The task: find the biaxial strain in the (0001) plane that gives GaInSb2 (P3m1) an in-plane stress of 1.033 GPa, within 0.200 GPa. We use WC in SIESTA. Only the settings -2, -1, +1 and +2 % are available for a run, and the search stays within them.

A first run at +2 % returns 1.748 GPa. At this point the value is too high. The next run uses -1 %, because more stretching needs more tensile stress, and it gives -1.013 GPa.

From a straight line through the last two points, the target lies at about +1.2 %. The nearest setting, +1 %, gives 0.937 GPa. This meets the target of 1.033 GPa within the tolerance, after three runs in total.